For ZrHfTiN3 (C2/m), the question is at which biaxial strain in the (001) plane the density reaches 8.869 g/cm³, within 0.008 g/cm³. Calculations with r2SCAN in VASP answer it one run at a time. The calculations can only be carried out at a fixed set of settings, namely -0.5, 0, +0.5 and +1 %.

A first calculation at -0.5 % yields 9.033 g/cm³. It is known that stretching a crystal usually lowers its density. Because the result obtained so far is too high, the next run uses +0.5 %, and it yields 8.923 g/cm³. The last two points, joined by a straight line, suggest about +0.99 %. So the next run is at +1 %, the nearest setting, with a result of 8.868 g/cm³. The value now falls within the accepted range around the target, so the search is complete after three runs.